This memo reports a search for the biaxial strain in the (0001) plane at which ScAlGa2O6 (R3) has a minimum direct gap of 5.661 eV, to within 0.060 eV. All runs use HSEsol in VASP. Before these calculations, all structures were relaxed using PBE. Runs are available only at -3, -1.5, 0, +1.5 and +3 %.

A first calculation at 0 % returns 5.435 eV.

That is too low, and one run does not show which way to go. A second run at +1.5 % gives 5.053 eV.

Drawing a straight line through the last two results puts the target near -0.9 %. At -1.5 %, the nearest setting available, the result is 5.644 eV.

That is within tolerance of the target, so the search stops here.